# A crystal with the wanted elastic constant C11 among crystals of space group R3m that contain nitrogen

Task: among 13 crystals of space group R3m that contain nitrogen, locate one whose elastic constant C11 lies within 10 GPa of 305 GPa. Each candidate gets its own PET-MAD-S 1.6 calculation in UPET 0.3.1.

Earlier calculations give the formation energy for each candidate, listed in the table below.

| candidate | formation energy (eV/atom) |
|---|---|
| ScInN2 | -0.986 |
| ZrHf4CN4 | -1.798 |
| MgSnN2 | -0.397 |
| Ba2AuN | -0.695 |
| YSc2In2N5 | -1.249 |
| HfSi4PbN8 | -0.610 |
| Ga4InAs4N | -0.335 |
| GaIn4As3N2 | -0.117 |
| Sc2AlGaN4 | -1.489 |
| GaB4As2N3 | -0.121 |
| ZrTi2Ta2N5 | -1.581 |
| AlGa4As3N2 | -0.301 |
| BaSnNCl | -0.946 |

For crystals of space group R3m that contain nitrogen, earlier results link a higher formation energy to a lower elastic constant C11 in most cases. That guides which candidate comes next.

GaIn4As3N2 goes first, with an elastic constant C11 of 125 GPa. Too low. We pick ScInN2 with a lower formation energy of -0.986 eV/atom and obtain 223 GPa. A straight line through the last two results puts the target at a formation energy of about -1.713 eV/atom. Of the candidates left, ZrHf4CN4 comes nearest (-1.798 eV/atom) and gives 401 GPa. Linear estimate: a formation energy of about -1.360 eV/atom. Nearest remaining candidate: YSc2In2N5 (-1.249 eV/atom). Result: 356 GPa. The search ends with no match after four runs. Judging by the results and the guiding rule, the wanted formation energy lies between -1.249 eV/atom and -0.986 eV/atom, but the untried candidates offer nothing there. The best result remains 356 GPa for YSc2In2N5.